## A crystal with a target net spin moment per atom from a set of crystals that contain vanadium

Target: a net spin moment per atom of 0.129 μB, within 0.003 μB, among 8 crystals that contain vanadium. Each candidate is calculated in turn with TM in VASP 6.6.1.

Each candidate's volume per atom, as obtained in earlier calculations, is given in the table.

| candidate | structure | volume per atom (Å³) |
|---|---|---|
| MgV2ZnO6 | Amm2 | 14.1 |
| MgVO3 | Cmcm | 14.0 |
| VPb2O4 | I4/mmm | 13.6 |
| VCuO2 | P6_3/mmc | 10.2 |
| Sr2VO4 | I4/mmm | 13.2 |
| VZnO3 | Cmcm | 14.2 |
| Ca2VO4 | I4/mmm | 12.0 |
| VAu | P4/nmm | 15.2 |

Among crystals that contain vanadium, a larger volume per atom has mostly gone with a larger net spin moment per atom in earlier results. The search uses this as a guide.

The first candidate is MgV2ZnO6, with a net spin moment per atom of 0.200 μB. To lower the result, Sr2VO4 is chosen for its smaller volume per atom of 13.2 Å³. It gives 0.138 μB. The value is above the target. A candidate with a smaller volume per atom, Ca2VO4 at 12.0 Å³, gives 0.131 μB. With the target of 0.129 μB met within tolerance, this crystal ends the search. In total, three runs were made.